For WMoSe2S2 (P-6m2), the biaxial strain in the (0001) plane was varied to bring the in-plane stress to −4.0 GPa, within 0.8 GPa. Each run was a PBE+D3(BJ) calculation in GPAW 26.7.0. Because runs were possible at -3, -1.5, +1.5 and +3 % only, the search was restricted to this set of settings.

The first setting tried was +1.5 %, and the result was 3.7 GPa. At this point the value was too high. From physics, more stretching needs more tensile stress. Following this, −1.5 % was run next and gave −4.1 GPa. This met the target of −4.0 GPa within the tolerance, so the search was complete.